We looked for a crystal among 12 crystals that contain zinc whose minimum direct gap is 3.228 eV, with a tolerance of 0.100 eV. Each candidate was calculated in turn with LDA in VASP 6.6.1. The structures we used were relaxed beforehand with a different method, r2SCAN. The table below lists the mean atomic mass of each candidate, which we already know.

```
candidate           mean atomic mass (u)
Zn4Te2SeS (P3m1)                      78
HfZnGa2N4 (I-42m)                     55
Zn5TeSe3S (Imm2)                      72
Zn3HgSe2S2 (Cm)                       77
ZnCd2Te2Se (Imm2)                    104
Zn2AlAgTe4 (I-42m)                    97
Zn3HgS4 (P3m1)                        66
BaZnF4 (Cmc2_1)                       46
ZnS (P6_3mc)                          49
Zn2AlAuTe4 (I-42m)                   108
Mg2Zn2CdSe5 (Imm2)                    69
Na2HfZnO4 (C2/m)                      44
```

Earlier results for crystals that contain zinc show that those with a higher mean atomic mass mostly have a smaller minimum direct gap. We used this to guide which candidate to try.

We started with Zn4Te2SeS, which gives 0.307 eV. Since this is too low, the next candidate should have a lower mean atomic mass. We chose Na2HfZnO4 (44 u) and got 3.239 eV. Since this is within the tolerance of the target, we can stop here.